Which of the arsenic-doped crystals that contain antimony has the wanted change in volume per atom?

Here the question is which of 11 arsenic-doped crystals that contain antimony reaches a change in volume per atom of -1.20 %, within 0.07 %. The candidates are calculated with PBE in the unnamed code, one at a time.

Earlier calculations already give the distance to the site's neighbours of each candidate, as listed in the table below.

```
candidate	crystal structure	defect	mean distance to neighbours (Å)
GeSnSb2Te5	Cm	As-doped, cell of 36 atoms	2.8475
Sb4Te4SeS	P1	As-doped, cell of 30 atoms	2.7784
NaSb3F10	P6_3	As-doped, cell of 28 atoms	1.7905
Ag3SbS3	R3c	As-doped, cell of 42 atoms	2.3137
GaInSbP	P3m1	As-doped, +2% biaxial strain in the (0001) plane, cell of 36 atoms	2.6698
La4BiSb	I4mm	As-doped, cell of 30 atoms	3.2974
CaSb2O6	P-31m	As-doped, cell of 72 atoms	1.8857
HfTiSbP	P6_3mc	As-doped, cell of 32 atoms	2.6051
AuGe2SbTe5	P3m1	As-doped, cell of 36 atoms	2.7934
La5Sb3	P6_3/mcm	As-doped, cell of 32 atoms	3.4686
GaAlSb2	R3m	As-doped, cell of 64 atoms	2.5481
```

The choice is guided by earlier results for arsenic-doped crystals that contain antimony. In these, a larger distance to the site's neighbours mostly comes with a smaller change in volume per atom.

The first candidate is As-doped NaSb3F10, with a change in volume per atom of 0.58 %.

This is too high, so a crystal with a larger distance to the site's neighbours comes next: As-doped GaAlSb2, with 2.5481 Å. It gives -0.67 %.

A straight line through the last two results puts the target at a distance to the site's neighbours of about 2.8693 Å. Of the remaining candidates, As-doped GeSnSb2Te5 comes nearest, with 2.8475 Å, and gives -1.00 %.

Too high. As-doped La4BiSb, with a larger distance to the site's neighbours of 3.2974 Å, comes next. It yields -1.20 %.

Since the result lies within the tolerance of the target, this is the crystal we were searching for.